Screening crystals that contain antimony for a given longitudinal speed of sound

This section searches 10 crystals that contain antimony for a longitudinal speed of sound of 3.75 km/s, with a tolerance of 0.04 km/s. The longitudinal speed of sound of each candidate is computed in turn with UPET at the PET-OMAD-S level.

The following table gives the volume per atom of every candidate. These values come from earlier calculations.

| candidate | structure | volume per atom (Å³) |
|---|---|---|
| Ca3SbAs | Pmm2 | 35.14 |
| In3Sb2As | I-4m2 | 32.40 |
| In2SbAs | Pmn2_1 | 31.27 |
| MgZnSi2Sb2As2 | C2 | 25.26 |
| K2Mg2SbP | Imma | 28.10 |
| B12Bi2SbAs3P6 | Pm | 13.69 |
| ZnSiSbAs | I2_12_12_1 | 24.14 |
| Cd4AgAu3Sb4 | P-43m | 23.46 |
| ScPdSb | half-Heusler | 20.76 |
| GaInSb2 | I-42d | 31.42 |

Earlier results for crystals that contain antimony show that those with a larger volume per atom mostly have a lower longitudinal speed of sound. This was used to guide the choice. The search begins with GaInSb2, which gives 3.61 km/s. Because the result is too low, In2SbAs is calculated next, as its volume per atom of 31.27 Å³ is smaller. It gives 3.64 km/s. Since the value is too low, the next candidate should have a smaller volume per atom. K2Mg2SbP (28.10 Å³) is chosen and gives 4.08 km/s. Based on the results and the rule used to guide the search, the crystal sought should have a volume per atom between 28.10 Å³ and 31.27 Å³. None of the remaining candidates falls within these limits, so the search was stopped. The nearest value came from In2SbAs (3.64 km/s).